# Effect of share of Hf replaced by Ti on the lattice parameter c of ZrHf3S8 (P2/m)

At which share of Hf replaced by Ti does the lattice parameter c of ZrHf3S8 (P2/m) equal 11.3875 Å, within 0.0200 Å? The question is answered by PBE+D3(BJ) calculations in VASP. No settings other than 0, 33.3, 66.7 and 100 % are accessible to calculation.

Starting at 66.7 %, the calculation gives 11.2678 Å. With the value too low and the trend unknown, the next run is placed at 33.3 %, giving 11.3754 Å. This result lies within the tolerance, and the search ended.